# A worked search: substitution energy across cadmium-doped crystals

Which crystal should we pick? The candidates are 13 cadmium-doped crystals. The goal is a substitution energy of 2.06 eV, within 0.10 eV. We compute the substitution energy of each candidate separately, with MACE-MPA-0 in MACE 0.3.16.

Earlier calculations give the distance to the site's neighbours of each candidate. They are listed below.

```
candidate	crystal structure	defect	mean distance to neighbours (Å)
ScInCu2O4	P2/m	Cd-doped, cell of 32 atoms	2.3434
Na2BiSbO6	R3	Cd-doped, cell of 40 atoms	2.4268
InAgSe2	R-3m	Cd-doped, cell of 28 atoms	2.8693
AlAgHg2S4	I-42m	Cd-doped, cell of 40 atoms	2.6056
Ga2InCuO4	P-6m2	Cd-doped, cell of 32 atoms	2.2350
AlGa2N3	Immm	Cd-doped, cell of 30 atoms	2.2968
Ti3Sn	P6_3/mmc	Cd-doped, cell of 24 atoms	2.9468
Mg3Zn5O8	Imm2	Cd-doped, cell of 32 atoms	2.2001
ScAl	R-3m	Cd-doped, +4.5% biaxial strain in the (111) plane, cell of 32 atoms	3.0278
Al2AsP	P-4m2	Cd-doped, cell of 32 atoms	2.6100
AlInS3	R3c	Cd-doped, cell of 30 atoms	2.6905
NaCuSe	P4/nmm	Cd-doped, cell of 24 atoms	2.6911
Ru3Re	P6_3/mmc	Cd-doped, cell of 24 atoms	2.7745
```

Among cadmium-doped crystals, a larger distance to the site's neighbours mostly goes with a lower substitution energy. This guides our choice.

We begin with Cd-doped ScInCu2O4. Its calculated substitution energy is 1.20 eV. With the result below the target, the search moved to Cd-doped Mg3Zn5O8, whose distance to the site's neighbours is smaller at 2.2001 Å, and obtained 3.44 eV. A linear estimate from the last two results points to a distance to the site's neighbours near 2.2884 Å. The closest remaining candidate is Cd-doped AlGa2N3, with 2.2968 Å. Its result is 1.97 eV. So this is the crystal that matches the target of 2.06 eV. The search ends.